Target: a maximum zone-centre phonon frequency without LO shift of 226 cm⁻¹, with a tolerance of 20 cm⁻¹. Candidates: 10 crystals of space group Cmm2. Each is calculated in turn with PET-OMat-S in UPET.

For each candidate, the mean atomic mass is known in advance:

```
candidate  mean atomic mass (u)
KEuCu5Pd5                    87
TaNbWMo3                    124
HfTiTa2O8                    60
MnCo7                        58
Ta2W3Mo                     168
NbIrRu2O8                    51
MnFeCo2                      57
Ta2WMoSi8                    72
HfTi2NbO8                    41
Al5Cu4Ir3                    80
```

The choice is guided by earlier results for crystals of space group Cmm2, where a higher mean atomic mass mostly went along with a lower maximum zone-centre phonon frequency without LO shift.

1. The first candidate is HfTi2NbO8, with a maximum zone-centre phonon frequency without LO shift of 730 cm⁻¹.
2. That result is too high, so a crystal with a higher mean atomic mass comes next: TaNbWMo3, whose mean atomic mass is 124 u. It gives 236 cm⁻¹.

This crystal meets the target, and the search ends after two runs.